# The minimum direct gap of NaScHf2O6 (I-42m) as a function of pressure

Calculations with PBE in GPAW are used to answer one question: at which pressure does NaScHf2O6 (I-42m) reach a minimum direct gap of 3.25 eV, within 0.01 eV? The choice is restricted. Runs are possible at 0, 4, 8 and 16 GPa, and not at values in between.

A first calculation at 0 GPa gives 3.17 eV.

The opening run, at one extreme of the settings, fell short of the target. Because of this, only settings on one side are left. We try 8 GPa next and obtain 3.30 eV.

A straight line through the last two runs reaches the target at about 4.9 GPa. The nearest available setting is 4 GPa, which gives 3.25 eV.

This meets the target of 3.25 eV within the tolerance. The search took three runs.